## Setting the volume per atom of ZnPt2Sn (F-43m) through the pressure

The goal is a volume per atom of 15.89 Å³ for ZnPt2Sn (F-43m), within 0.06 Å³. We look for the pressure that gives it. The runs use PBEsol in GPAW 26.7.0. Nothing between the listed points is computed. The available settings are 0, 4, 8, 12 and 16 GPa.

The first run is at 0 GPa. It gives 16.26 Å³. Right now we are too high. From physics, pressure lowers the volume per atom. So the next run should use 4 GPa. That run gives 15.88 Å³.

That is close enough to the target. The search took two runs. If we interpolate between the runs, we get about 3.89 GPa for exactly 15.89 Å³.